Screening crystals of space group I-4 for a target minimum direct gap

A search was undertaken among 17 crystals of space group I-4 for a minimum direct gap of 2.092 eV, within 0.100 eV. Candidates are treated individually, with PBEsol in VASP.

For each candidate, the formation energy has been determined in earlier calculations. These values are as follows.

| candidate | formation energy (eV/atom) |
|---|---|
| AgSnBO4 | -1.509 |
| Zr2HfSiO8 | -3.402 |
| YV2InO8 | -2.584 |
| SrHfTiPbO6 | -2.957 |
| HfSi4GeN8 | -1.010 |
| LiCdAgSiSe4 | -0.559 |
| ZrHf2TiO8 | -3.494 |
| YGaCu2S4 | -0.901 |
| ZrSi4C5 | -0.113 |
| AlAsO4 | -2.029 |
| Ge5SnN8 | -0.074 |
| SrCaNbGaO6 | -2.814 |
| Al2CuAuSe4 | -0.520 |
| B2AsPO8 | -2.088 |
| Al2CdS4 | -0.971 |
| Zn5Te4Se | -0.446 |
| K2BaGeO4 | -2.040 |

The choice among the candidates draws on earlier results for crystals of space group I-4, in which those with a higher formation energy mostly have a smaller minimum direct gap. The first candidate is AgSnBO4, whose minimum direct gap comes out as 0.947 eV. Since the value falls short of the target, the next candidate was chosen with a lower formation energy. This is YV2InO8, at -2.584 eV/atom, and the result was 2.041 eV. The result matches the target of 2.092 eV, so this is the crystal that was looked for.